### Adjusting the minimum direct gap of LiF (rock salt) by varying the strain along [001] under uniaxial stress

To determine the strain along [001] under uniaxial stress at which LiF (rock salt) attains a minimum direct gap of 8.80 eV, within 0.01 eV, a series of PBE calculations was carried out in FLEUR. Only the settings -1, -0.5, 0, +0.5 and +1 % can be examined, as the runs are restricted to these values.

The value obtained at 0 %, the starting point, is 8.85 eV. The result lies above the target. To find out which way to go, a further run at -1 % was performed, which gives 8.88 eV.

The last step went in the wrong direction, so the next calculation is made on the other side, at +0.5 %. It gives 8.83 eV. From the last two runs, a linear estimate puts the target at roughly +1.40 %. The closest setting that can be used is +1 %, where the value is 8.80 eV. That result falls within the tolerance, which brought the search to an end.